# Matching a required density of states near the Fermi level within a set of crystals that contain vanadium

We now seek, among 13 crystals that contain vanadium, a crystal with a density of states near the Fermi level of 0.342 states/eV per atom, allowing 0.040 states/eV per atom. The density of states near the Fermi level is obtained with PBEsol in SIESTA 5.4.2 for one candidate after another. The structures used here are not relaxed with the present method but had been relaxed earlier with PBE. The following table lists the known mean atomic mass of every candidate.

```json
[
  {"candidate": "VMoP2", "structure": "P-6m2", "mean atomic mass (u)": 52.2},
  {"candidate": "Ti2Ta2VC5", "structure": "R-3m", "mean atomic mass (u)": 56.9},
  {"candidate": "CaMgV2P4", "structure": "P4/mmm", "mean atomic mass (u)": 36.3},
  {"candidate": "Ca2VMnO6", "structure": "P4/mmm", "mean atomic mass (u)": 28.2},
  {"candidate": "TaVS5", "structure": "I4mm", "mean atomic mass (u)": 56.0},
  {"candidate": "VPt3", "structure": "Cu3Au type", "mean atomic mass (u)": 159.0},
  {"candidate": "Mg2VMnO6", "structure": "P4/mmm", "mean atomic mass (u)": 25.0},
  {"candidate": "NbV", "structure": "Cmmm", "mean atomic mass (u)": 71.9},
  {"candidate": "Ti2VWSi4", "structure": "Pmm2", "mean atomic mass (u)": 55.4},
  {"candidate": "SrCaV2O6", "structure": "P4/mmm", "mean atomic mass (u)": 32.6},
  {"candidate": "ScTa2V", "structure": "Pmm2", "mean atomic mass (u)": 114.4},
  {"candidate": "VAlSi2S2", "structure": "P4mm", "mean atomic mass (u)": 33.0},
  {"candidate": "Sr2VMnO6", "structure": "P4/mmm", "mean atomic mass (u)": 37.7}
]
```

The choice is guided by what earlier results show for crystals that contain vanadium: a higher mean atomic mass usually comes with a higher density of states near the Fermi level.

The first candidate is TaVS5, whose density of states near the Fermi level comes out as 0.596 states/eV per atom.

Too high. Following the rule of thumb, we choose VAlSi2S2, whose mean atomic mass of 33.0 u is lower, and find 0.576 states/eV per atom.

Since the value is too high, the next candidate is Mg2VMnO6, with a lower mean atomic mass of 25.0 u. Its result is 0.201 states/eV per atom.

The result lies below the target. We therefore turn to a crystal with a higher mean atomic mass, namely SrCaV2O6 (32.6 u), and obtain 0.315 states/eV per atom.

This crystal satisfies the search, which ends here after four runs.